## On the biaxial strain in the (100) plane at which Pt4SiGe3 (Pm) attains a set in-plane stress

The biaxial strain in the (100) plane is to be found at which Pt4SiGe3 (Pm) has an in-plane stress of -1.72 GPa, within 0.20 GPa. Calculations are done with PET-MAD-S 1.6 in UPET. Only the settings -1, -0.5, +0.5 and +1 % can be used for runs.

First, +1 % is tried, giving 1.61 GPa. So far the result is too high. It is known that more stretching needs more tensile stress. The next setting was therefore -0.5 %, which gave -0.77 GPa.

A straight line through the two latest results meets the target at about -1.10 %. The setting -1 % is taken as nearest and gives -1.67 GPa. This is close enough to the target. The search was completed in three runs.